Here the task is to find which biaxial strain in the (001) plane gives ZrTi7N8 (C2/m) an in-plane stress of 5.33 GPa, within 0.60 GPa, and PBEsol calculations in Quantum ESPRESSO 7.5 do the work. We're limited here, because the only settings available for a run are -1, -0.5, +0.5 and +1 %.

First we try +0.5 %. That gives 2.81 GPa. What we have so far is too low. Physics helps here: more stretching needs more tensile stress. Following that, the next setting is +1 %, and it gives 5.51 GPa. This lands close enough to 5.33 GPa, so we are done after two runs. Between the runs, an interpolation puts the exact value of 5.33 GPa at about +0.967 %.